### Searching over biaxial strain in the (100) plane for a target mean nearest-neighbour distance in ZnAlRe2Mo2 (Cm)

The task is to find the biaxial strain in the (100) plane at which ZnAlRe2Mo2 (Cm) has a mean nearest-neighbour distance of 2.642 Å. A result within 0.002 Å counts. We use PET-OMAD-S in UPET. Keep in mind that we cannot pick any setting we like. Runs exist for 0, +1.2, +2.4 and +3.6 % and nothing else.

Run one, at +3.6 %, gives 2.659 Å. Physics tells us that stretching a crystal usually moves its atoms apart. The value is too high, so we step to +2.4 %. The result is 2.647 Å.

We moved toward the target but stopped short. The next run is at +1.2 %, further on. The result is 2.635 Å. None of the settings gives a result within the tolerance. The target of 2.642 Å is bracketed by the neighbours +1.2 % and +2.4 %. Of these, +2.4 % comes closest, with 2.647 Å. If we join the two results by a straight line, the target sits at about +1.9 %.